The maximum zone-centre phonon frequency without LO shift of PbTiO3 (P4mm) was to be brought to 726 cm⁻¹, within 3 cm⁻¹, by choice of the biaxial strain in the (001) plane. The runs used PBEsol in Quantum ESPRESSO. The set of settings was fixed in advance at -2.4, -1.6, -0.8 and 0 %, so runs could be made at these values only.

At 0 %, the first run gave 679 cm⁻¹. With the first run already at the end of the available settings and its result too low, only one side was left to search. The run at -1.6 % followed and gave 725 cm⁻¹. With this the target was reached within the tolerance. The search took two runs in total.